Mean nearest-neighbour distance of crystals of space group P3m1: selection of a candidate

The aim is to find which of 9 crystals of space group P3m1 has a mean nearest-neighbour distance of 1.856 Å, within 0.030 Å. The mean nearest-neighbour distance is calculated for one candidate at a time with PBE in VASP 6.6.1.

Known values of mean atomic mass for each candidate are given in the table.

| candidate | mean atomic mass (u) |
|---|---|
| Si3Ge4C | 48 |
| MoGeSnC | 75 |
| NiCuRu | 74 |
| Al7BN8 | 19 |
| Si7SnC8 | 26 |
| HfTiRuN3 | 62 |
| In2Au4Pd3Sb3 | 142 |
| LuInO3 | 68 |
| Ta2V2CN3 | 65 |

Among crystals of space group P3m1, a higher mean atomic mass has mostly gone together with a larger mean nearest-neighbour distance in earlier results, and the choice was made accordingly.

Starting with Si7SnC8, the calculated mean nearest-neighbour distance is 1.905 Å. The result is too high, so a crystal with a lower mean atomic mass is chosen next: Al7BN8, with 19 u. It gives 1.835 Å. The search ends here, as this crystal fits the target. In total, two runs were made.